At which pressure does the lattice parameter c of TiS2 (rutile) reach 3.4046 Å, within 0.0030 Å? HISS calculations in the unnamed code answer this. The available settings are 0, 2, 4 and 6 GPa, and no others.

We start at 4 GPa and obtain 3.3885 Å. The current result is too low. Because pressure usually shortens the lattice parameters, the step goes to 0 GPa. It gives 3.4230 Å. A straight line through the last two results points to roughly 2.1 GPa. We take 2 GPa, the nearest setting available, and get 3.4059 Å. The result is close enough to 3.4046 Å, and the search ends here.